Which of 13 crystals that contain gallium has a band gap of 0.78 eV, within 0.05 eV? The band gap is calculated for one candidate at a time with PBEsol in VASP.

Earlier calculations give the mean nearest-neighbour distance for each candidate. They are listed below.

| candidate | structure | mean nearest-neighbour distance (Å) |
|---|---|---|
| Al4GaHgSe8 | F-43m | 2.5588 |
| TaGa3 | I4/mmm | 2.6706 |
| Al2GaB3N6 | P3m1 | 1.6595 |
| Y5GaN6 | Amm2 | 2.2032 |
| Sr2NbGaN4 | P4mm | 2.0810 |
| Al2Ga4As5P | P3m1 | 2.4268 |
| GaIn3As2P2 | Pm | 2.5023 |
| Ga2Cd3Pt3 | Pmm2 | 2.7318 |
| Al2GaInSb2As2 | Fmm2 | 2.5457 |
| Ga3Sb2P | P3m1 | 2.4969 |
| LiGa2CuTe4 | I-4 | 2.5928 |
| Lu3Mn3Ga2Si | P-6 | 2.6472 |
| YGaN2 | Cm | 2.0339 |

Earlier results on crystals that contain gallium give a trend. Where the mean nearest-neighbour distance is larger, the band gap is mostly smaller. The choice of candidate follows it.

TaGa3 goes first and gives 0.00 eV. That is too low. The next candidate has a smaller mean nearest-neighbour distance. It is Al2Ga4As5P, at 2.4268 Å, and it gives 0.74 eV. This crystal matches the target. The search ends after two runs.